Which of 11 cadmium-doped crystals that contain phosphorus has a substitution energy of 0.79 eV, within 0.06 eV? Calculations in UPET with PET-MAD-S 1.6 answer this, one candidate after another.

Earlier calculations give the change in volume per atom of each candidate. The table lists them.

```
candidate   crystal structure                      defect  change in volume (%)
Li4Zn4As3P              P-43m  Cd-doped, cell of 24 atoms                 2.648
Al2AsP                    R3m  Cd-doped, cell of 28 atoms                 1.425
In3Sb2P                  P3m1  Cd-doped, cell of 24 atoms                −0.629
AlInSbP                  P3m1  Cd-doped, cell of 36 atoms                −0.669
AlInP2                  I-42d  Cd-doped, cell of 32 atoms                 0.004
Al3GaAsP3                Pmm2  Cd-doped, cell of 32 atoms                 1.501
Ga2In2AsP3                R3m  Cd-doped, cell of 32 atoms                −0.194
ZnSnAsP                  Pmm2  Cd-doped, cell of 32 atoms                 1.434
Al5GaPN5                 P3m1  Cd-doped, cell of 36 atoms                 2.763
LiNi2P2                I4/mmm  Cd-doped, cell of 25 atoms                 1.875
Ga3AsP2                Cmc2_1  Cd-doped, cell of 24 atoms                 1.919
```

Among cadmium-doped crystals that contain phosphorus, a larger change in volume per atom mostly goes with a higher substitution energy. Earlier results show this. We use it to choose the next candidate.

We start with Cd-doped In3Sb2P. The calculation gives 0.50 eV. The value is too low. We therefore choose a crystal with a larger change in volume per atom. That crystal is Cd-doped AlInP2, with 0.004 %. It gives 0.67 eV. The value lies below the target. So the next candidate should have a larger change in volume per atom. We take Cd-doped Al2AsP, whose change in volume per atom is 1.425 %. The result is 1.56 eV. The guiding rule and the results so far point to a change in volume per atom between 0.004 % and 1.425 %. Among the untried candidates, none falls in this interval. The search therefore ends here. Of all the results, Cd-doped AlInP2's value of 0.67 eV came closest.